This search covers 9 crystals that contain oxygen and looks for a minimum direct gap of 2.902 eV within 0.200 eV, using GLLB-SC as implemented in GPAW for one candidate after another. The atomic positions and cell shapes used here were obtained earlier with HSE06.

We have the mean atomic mass for all candidates in hand. Here it is.

```
candidate,structure,mean atomic mass (u)
Na2CO3,P6_3/mmc,17.66
BeO,P4_2/mnm,12.51
BiVO4,I4_1/amd,53.99
BaTiO3,Amm2,46.64
BiO2,C2/c,80.33
K2CO3,P6_3/mcm,23.03
GaAgO2,R-3m,52.40
In2O3,R-3c,55.53
SrCu2O2,I4_1/amd,49.34
```

To pick candidates we lean on earlier results for crystals that contain oxygen: those with a higher mean atomic mass mostly have a smaller minimum direct gap.

1. Our first calculation is for SrCu2O2: 3.382 eV.
2. Too high. The next candidate is GaAgO2, with a higher mean atomic mass of 52.40 u, and it gives 2.816 eV.

This is within the tolerance, so the search ends with this crystal after two runs.